We ask at which biaxial strain in the (0001) plane the band gap of LuAlO3 (R3m) reaches 3.66 eV, within 0.01 eV, and answer this with calculations using PBE in GPAW 26.7.0. Only the settings -3, -2, -1 and 0 % enter the calculations, so the answer must come from among them.

A first run at 0 % returns 3.58 eV.

Because the opening run already sits at the end of the range and falls short of the target, the search can only continue in one direction. The next run uses −1 % and yields 3.66 eV.

This is within the tolerance of the target value, so the search ends.